Search over pressure for Cu2AgSn (F-43m), target mean nearest-neighbour distance 2.67 Å within 0.01 Å, using PBEsol in SIESTA. The settings are limited to 0, 4, 8 and 16 GPa.

Start at 4 GPa, giving 2.69 Å. The value is too high. Since pressure usually brings the atoms closer together, the next setting is 16 GPa, which gives 2.63 Å.

By a linear estimate the target lies at about 8.0 GPa. Next run at 8 GPa, the nearest setting: 2.67 Å. This is within tolerance, and the search ends after three runs.

Below is every run from this text, in run order.

| pressure (GPa) | mean nearest-neighbour distance (Å) |
|---|---|
| 4 | 2.69 |
| 16 | 2.63 |
| 8 | 2.67 |